# The pressure at which HfWCN (R3m) reaches a target density

We search for the pressure that sets the density of HfWCN (R3m) to 14.61 g/cm³ within 0.03 g/cm³. Each run uses PBE in GPAW. Calculations are available only at 0, 5, 10 and 15 GPa.

We start at 0 GPa. This gives 14.36 g/cm³.

The result to date is too low. The next step follows from the fact that pressure raises the density. Setting 5 GPa gives 14.59 g/cm³. With this result inside the tolerance, the search stops.